Problem: which of 14 crystals that contain aluminium has a volume per atom of 10.6 Å³, within 0.6 Å³? We calculate the volume per atom one candidate at a time, with PET-OMat-S in UPET 0.3.1.

The following table lists the mean atomic mass of each candidate, which is known beforehand.

```
candidate,mean atomic mass (u)
AlGa2In9N12 (P31m),57
Al6CoRu3 (P3m1),52
AlGaIn3As4P (Cm),77
Al2GaInN4 (Ama2),37
ZnAl2SnN4 (Pm),37
AlGa2As3 (P3m1),65
AlIn5P6 (Pmm2),66
V2Zn5Al (C222),57
AlFe3AuB7 (Pm),39
Al5CuWMo (P4/mmm),60
AlGaInAs3 (Cc),73
ZrAlN2 (P-3m1),37
ZnAl6SiN8 (Pm),23
HfNbAlC (P-3m1),78
```

For crystals that contain aluminium, earlier results link the mean atomic mass to the volume per atom. A higher mean atomic mass mostly comes with a larger volume per atom. The search follows this trend.

1. A first calculation for HfNbAlC yields a volume per atom of 15.8 Å³.
2. We are above the target. We therefore move to a lower mean atomic mass. The candidate AlGa2As3 has 65 u and gives 23.7 Å³.
3. With AlGa2As3, the search took a step backwards. The mean atomic mass is evidently not the only influence. We keep searching. We are above the target. We therefore move to a lower mean atomic mass. The candidate ZnAl6SiN8 has 23 u and gives 10.6 Å³.

This lies within the tolerance. The search therefore stops at this crystal.